**Finding the biaxial strain in the (001) plane that gives NbCoCu (Imma) a chosen net spin moment per atom**

This page records a search for the biaxial strain in the (001) plane at which the net spin moment per atom of NbCoCu (Imma) comes to 0.068 μB, with a tolerance of 0.006 μB. All runs use PBEsol in the unnamed plane-wave code. Any answer must be taken from the settings that can actually be run, which are -1.6, -0.8, 0, +0.8 and +1.6 %.

The search begins with a run at 0 %, giving 0.098 μB. Too high, then, and with one run there is no telling which direction helps. A run at −1.6 % follows and yields 0.003 μB.

Drawing a straight line through the last two results puts the target at roughly −0.51 %. We therefore run at −0.8 %, the closest setting available, and get 0.069 μB. That is within the tolerance, and the search is complete.